The question here is which of 11 films with (111) faces has an ionisation energy of 4.624 eV, within 0.100 eV. The ionisation energy is calculated one candidate at a time with HSE06@PBE in GPAW. Before these calculations, all structures were relaxed with r2SCAN. Earlier calculations provide the band gap for every candidate, as summarised below.

```
candidate      crystal structure    film  band gap (eV)
Cs2SeBr6(111)              Fm-3m  12.3 Å          2.868
Cs2SnBr6(111)              Fm-3m   6.2 Å          2.926
BaCl2(111)              fluorite   4.2 Å          6.353
Rb2TeCl6(111)              Fm-3m   6.1 Å          3.518
CaCl2(111)              fluorite  11.5 Å          6.478
Cs2ZrI6(111)               Fm-3m   6.7 Å          3.273
Mg2Ge(111)          antifluorite   7.4 Å          1.162
Cs2PtI6(111)               Fm-3m   6.5 Å          1.809
Mg3P2(111)                 Pn-3m  13.8 Å          2.059
Rb2PtI6(111)               Fm-3m  12.9 Å          1.400
Cs2SnCl6(111)              Fm-3m  11.9 Å          4.204
```

In earlier results for films with (111) faces, crystals with a larger band gap were mostly found to have a higher ionisation energy. This is taken into account when selecting the next candidate.

1. The search begins with Mg2Ge(111). Its calculated ionisation energy is 3.609 eV.
2. To bring the value up, we go to a larger band gap. The candidate Mg3P2(111), at 2.059 eV, gives 4.622 eV.

Since this is within the tolerance of the target, no further crystals need to be examined.